The mean nearest-neighbour distance of CaLiGaAs2 (P3m1) was to be brought to 2.537 Å, within 0.002 Å, by choosing the biaxial strain in the (0001) plane. Each run used PBE+D3 in VASP. Runs were possible only at -3.6, -2.4, -1.2 and 0 %.

At 0 %, the first run gave 2.574 Å. It is known that stretching a crystal usually moves its atoms apart. Because the current value was too high, -2.4 % was chosen next. It gave 2.550 Å. From a straight line through the last two points, the target lay at about -3.7 %. A run at the nearest available setting, -3.6 %, returned 2.538 Å. The tolerance was met at this point, and the search for 2.537 Å was complete.

The runs were carried out in the following order.

| strain (%) | mean nearest-neighbour distance (Å) |
|---|---|
| 0 | 2.574 |
| -2.4 | 2.550 |
| -3.6 | 2.538 |